The pressure at which Na (bcc) attains a specified Fermi velocity

The Fermi velocity of Na (bcc) is to be brought to 10.65 ×10⁵ m/s, within 0.05 ×10⁵ m/s, by adjusting the pressure. All runs use PW91 in VASP. The runs were restricted to 0, 2, 4 and 8 GPa, and no other settings can be evaluated.

At 4 GPa, the initial calculation yields 11.38 ×10⁵ m/s.

Being too high, the result calls for a second run to establish the direction. At 0 GPa, the value is 10.65 ×10⁵ m/s.

With 10.65 ×10⁵ m/s at 0 GPa, the requirement is satisfied. In all, two runs were made.